**The pressure at which PtRu (WC type) attains a given Fermi velocity**

The task is to find the pressure that brings the Fermi velocity of PtRu (WC type) to 3.74 ×10⁵ m/s, within 0.01 ×10⁵ m/s, with SCAN calculations in GPAW. The geometries come from an earlier relaxation with r2SCAN. No settings other than 0, 2, 4, 6 and 8 GPa were accessible to the calculations.

Starting at 0 GPa, the result is 3.71 ×10⁵ m/s. The value from the first run, made at an extreme setting, lies below the target. With the search thus confined to one side, 4 GPa follows and gives 3.78 ×10⁵ m/s.

Drawn through the last two runs, a straight line meets the target at about 1.7 GPa. The next run is at 2 GPa, the nearest setting, and gives 3.75 ×10⁵ m/s. The search thus ends after three runs, the target of 3.74 ×10⁵ m/s being met within the tolerance.